# Pressure as a route to a target maximum zone-centre phonon frequency without LO shift in GeO2 (Pa-3)

For GeO2 (Pa-3), we seek the pressure at which the maximum zone-centre phonon frequency without LO shift comes to 931.0 cm⁻¹ within 2.0 cm⁻¹, using rigid-ion Morse calculations in LAMMPS. Calculations are available only at 0, 3, 6 and 12 GPa, so the answer must be chosen from these settings.

A first calculation at 0 GPa yields 915.5 cm⁻¹. The opening run, at the outermost setting, returned a value that is too low. The remaining candidates all lie on one side of it, so 6 GPa follows, with a result of 934.8 cm⁻¹. The runs at 0 GPa and 6 GPa fall on either side of the target. A run at 3 GPa, lying between the two, gives 925.3 cm⁻¹. With 931.0 cm⁻¹ lying between the results for the adjacent settings 3 GPa and 6 GPa, and neither result within the tolerance, no setting qualifies. The result for 6 GPa, 934.8 cm⁻¹, is the closest. Linear interpolation suggests about 4.8 GPa as the setting that would reach the target.